# Finding a crystal with a chosen minimum direct gap among crystals of space group Cm that contain oxygen

Among 14 crystals of space group Cm that contain oxygen, we look for a minimum direct gap of 3.369 eV, within 0.100 eV. The minimum direct gap of each candidate is calculated in turn, with PBE in the unnamed plane-wave code.

From earlier calculations we already know the mean nearest-neighbour distance of every candidate. These values are collected in the following table.

```
candidate    mean nearest-neighbour distance (Å)
Y2TaSbO8                                   2.021
Ba4Cu2S3O3                                 2.342
Ca2ZnCdO4                                  2.120
Zn4CdSnO6                                  2.030
ZrHfGe2O8                                  1.938
ZrHfSiGeO8                                 1.879
Zn6Al3GaO12                                1.949
MgZnO2                                     1.990
LaScTa2O8                                  1.991
ScZn2Al3O8                                 1.915
Y2SiGeO7                                   1.795
Ti4SN4O                                    1.921
ZrWN2O2                                    1.960
Zn2Al3InO8                                 1.929
```

Among crystals of space group Cm that contain oxygen, a larger mean nearest-neighbour distance has mostly gone with a smaller minimum direct gap in earlier results. This tells us where to look first.

We start with ZrWN2O2. Its minimum direct gap is 1.409 eV. We fell short, so next comes ZrHfSiGeO8, whose mean nearest-neighbour distance of 1.879 Å is smaller. Its result is 3.812 eV. A linear estimate from the last two results points to a mean nearest-neighbour distance near 1.894 Å. The closest remaining candidate is ScZn2Al3O8 (1.915 Å), which gives 2.816 eV. After three runs, the search ends without a match. The results so far, together with the rule that guided the search, place the wanted crystal at a mean nearest-neighbour distance between 1.879 Å and 1.915 Å, but none of the untried candidates falls in that range. The closest result was that of ZrHfSiGeO8, at 3.812 eV.